**Search over the share of As replaced by Sb for a target Young's modulus of Al6As5P (Pm)**

Calculations with PET-OMat-S in UPET are used to find the share of As replaced by Sb at which Al6As5P (Pm) has a Young's modulus of 76.41 GPa, to within 0.70 GPa. Calculations are available for 40, 60, 80 and 100 % only.

At 60 %, the first run yields 83.45 GPa.

With the value too high and only one run available, the direction is unknown. A second run is therefore made at 80 %, giving 78.22 GPa.

The last step went the right way but not far enough, so 100 %, further on, is tried next. It gives 74.54 GPa.

The target of 76.41 GPa falls between the results for 80 % and 100 %, which are adjacent settings, yet neither result is within the tolerance. 80 % comes closest, at 78.22 GPa. A straight line between the two results gives about 90 %.

For reference, the runs are collected below in chronological order.

| share replaced (%) | Young's modulus (GPa) |
|---|---|
| 60 | 83.45 |
| 80 | 78.22 |
| 100 | 74.54 |